Task: among 12 crystals that contain chromium, find one with a density of 5.93 g/cm³, within 0.20 g/cm³. Each candidate is calculated in turn with PBEsol in GPAW 26.7.0. The table below gives the known mean atomic mass of each candidate.

| candidate | mean atomic mass (u) |
|---|---|
| Cr3Si4As2 (C222) | 46.5 |
| KCrH3 (cubic perovskite) | 18.8 |
| VCr5C4 (P-3m1) | 35.9 |
| ZrHfCr2W2 (Imm2) | 123.6 |
| MnCr3S4 (P2/m) | 42.4 |
| CrO2 (P4_2/mnm) | 28.0 |
| HfCr3N4 (Pm-3m) | 48.8 |
| Cr3Mo3Ge2 (R32) | 73.6 |
| CrGe2Se3 (Immm) | 72.4 |
| Ti4NbCrN6 (P-3m1) | 35.0 |
| Cr3Ge2 (P-6m2) | 60.2 |
| CrIn2FeCu4 (R-3m) | 74.0 |

Earlier results for crystals that contain chromium help here. In these, the density is mostly higher when the mean atomic mass is higher.

We begin with Cr3Ge2 and get 7.40 g/cm³. This is too high, so we need a lower mean atomic mass. MnCr3S4 has 42.4 u. Its result is 5.27 g/cm³. Linear estimate for the mean atomic mass: about 47.9 u. Nearest remaining candidate: HfCr3N4, with 48.8 u. Result: 8.44 g/cm³. The last two results give a straight line. The target lies at a mean atomic mass of about 43.7 u. Of the candidates left, Cr3Si4As2 is closest (46.5 u). It gives 6.09 g/cm³. The result meets 5.93 g/cm³. This is the crystal we sought, found after four runs.